### Crystals of space group Amm2 with a prescribed Debye temperature

Problem: which of 10 crystals of space group Amm2 has a Debye temperature of 409 K, within 10 K? The Debye temperature is calculated with MACE-MPA-0 in MACE 0.3.16, one candidate at a time. From earlier calculations, the mean nearest-neighbour distance of every candidate is known. The values are:

| candidate | mean nearest-neighbour distance (Å) |
|---|---|
| CoRh | 2.56 |
| CoCu | 2.50 |
| ScNb2VB4 | 2.10 |
| MgZn3TeS3 | 2.41 |
| Ga2FeAg | 2.60 |
| Ga12CoIr3 | 2.42 |
| Pd3Pt2RuSi3 | 2.43 |
| Ti2Co3Si3Ge | 2.39 |
| Mn3Cu3Sn2 | 2.64 |
| Ta5V3N8 | 2.14 |

Among crystals of space group Amm2, a larger mean nearest-neighbour distance has mostly gone with a lower Debye temperature in earlier results. The search uses this as a guide. First candidate: MgZn3TeS3, with 269 K. The last result is too low, so the next candidate has a smaller mean nearest-neighbour distance: Ta5V3N8, with 2.14 Å. It gives 560 K. Too high. Next is a crystal with a larger mean nearest-neighbour distance, namely Ti2Co3Si3Ge (2.39 Å), which gives 352 K. After three runs, the search stops here. The rule and the results so far place the mean nearest-neighbour distance of the wanted crystal between 2.14 Å and 2.39 Å. No untried candidate has a mean nearest-neighbour distance in that range. The closest value came from Ti2Co3Si3Ge, with 352 K.